To find which of 10 crystals of space group Cm reaches a longitudinal speed of sound of 5.2 km/s (within 0.1 km/s), I calculated candidates one after the other using MACE-MPA-0 in MACE 0.3.16. Earlier calculations already give the mean nearest-neighbour distance of every candidate, listed below.

```
candidate       mean nearest-neighbour distance (Å)
TaVN                                           2.04
AlGa2In2Sb2As3                                 2.56
Ta3NbC5                                        2.18
Ta3Nb2C5                                       2.26
MgGa2In2CdO8                                   2.03
Al4In2As5P                                     2.48
Si11Ge                                         2.37
Al2SiGeO7                                      1.71
Mg2Cd3HgTe6                                    2.85
Al5CoAg                                        2.54
```

The guide here was a trend from earlier results for crystals of space group Cm, in which a larger mean nearest-neighbour distance mostly comes with a lower longitudinal speed of sound.

AlGa2In2Sb2As3 came first and gave 4.1 km/s.

That is too low, so the next candidate needed a smaller mean nearest-neighbour distance: Si11Ge, with 2.37 Å. It gave 7.8 km/s.

Going by a straight line through the last two results, a mean nearest-neighbour distance of about 2.50 Å should hit the target. That made Al4In2As5P, with 2.48 Å, the next choice, and it gave 5.2 km/s.

This one fits, and the search ended after three runs.